This entry records a search among 12 crystals of two elements for a volume per atom of 6.4 Å³, within 0.7 Å³. I run PBE in the unnamed plane-wave code for one candidate at a time.

Below are the candidates with their known mean atomic mass.

\begin{tabular}{lr}
\hline
candidate & mean atomic mass (u) \\
\hline
Ga2N (C222) & 51 \\
MgO (P3m1) & 20 \\
Ga2N (antifluorite) & 51 \\
CoCl3 (Cu3Au type) & 41 \\
Cd2Te3 (P-3m1) & 122 \\
BN (zinc blende) & 12 \\
Zn3F (P4/mmm) & 54 \\
TlRu2 (fluorite) & 136 \\
Hg3Te (I4/mmm) & 182 \\
WSn3 (Cu3Au type) & 135 \\
TaSi2 (P-6m2) & 79 \\
Ru2Mo (P-62m) & 99 \\
\hline
\end{tabular}

In earlier results for crystals of two elements, the mean atomic mass and the volume per atom mostly rise together, with a higher mean atomic mass usually meaning a larger volume per atom. This guides my choice. The first candidate is TlRu2, and its volume per atom comes out as 19.7 Å³. To bring the value down I go to a lower mean atomic mass: CoCl3 at 41 u gives 20.3 Å³. The rule of thumb fails for CoCl3: the result moved away from the target. Clearly the mean atomic mass is not all that matters. I keep searching. To bring the value down I go to a lower mean atomic mass: BN at 12 u gives 6.0 Å³. The result is close enough to 6.4 Å³, which makes this the crystal I was after.